### A target band gap among crystals of three elements

This section looks for a crystal among 12 crystals of three elements whose band gap is 4.24 eV, give or take 0.09 eV. Candidates are calculated one by one with PBEsol in GPAW. The structures used here come from a prior relaxation with r2SCAN.

The mean atomic mass is already known for each candidate and is listed below.

```
candidate,mean atomic mass (u)
BaSnS2 (P2_1/c),80.04
HfSnO4 (P-4m2),60.20
InAlN2 (Pmc2_1),42.45
WTeO6 (P4/mmm),50.93
Bi2SbTe3 (P-3m1),153.75
Bi2SeO2 (I4/mmm),105.79
Ca3MgC8 (Immm),20.05
WMoO6 (Pc),46.97
TiGeO4 (Pnc2),30.75
Ga2SbAs (P3m1),84.03
SiGeO4 (P-6m2),27.45
BeSiAs2 (I-42d),46.74
```

Earlier work on crystals of three elements suggests a helpful rule for them: where the mean atomic mass is higher, the band gap is mostly smaller. This guides the choice.

Our first calculation, for Bi2SbTe3, yields 0.00 eV. The value falls short, so we move to SiGeO4, with a lower mean atomic mass of 27.45 u, and obtain 4.29 eV. This crystal fits the target of 4.24 eV, which ends the search.